Goal: find among 11 crystals of the Cu3Au type one with a bulk modulus of 225.15 GPa within 8.00 GPa. Candidates are calculated one after another using HSE06 in the unnamed code.

Known formation energies from earlier calculations, listed by candidate:

\begin{tabular}{lr}
\hline
candidate & formation energy (eV/atom) \\
\hline
VAu3 & -0.14 \\
CoCu3 & 0.00 \\
Co3Pt & -0.26 \\
VRu3 & -0.10 \\
CoAu3 & -0.06 \\
Zn3Al & 0.04 \\
CoAg3 & 0.07 \\
Fe3As & -0.19 \\
VRh3 & -0.50 \\
TiNi3 & -0.41 \\
CoPt3 & -0.39 \\
\hline
\end{tabular}

Known trend for crystals of the Cu3Au type: as formation energy rises, bulk modulus mostly falls. The choice of candidates follows this.

Starting candidate: VRh3, with 295.21 GPa. Too high. So the next pick has a higher formation energy. CoPt3, with -0.39 eV/atom, gives 222.20 GPa. This crystal fits. The search is complete after two runs.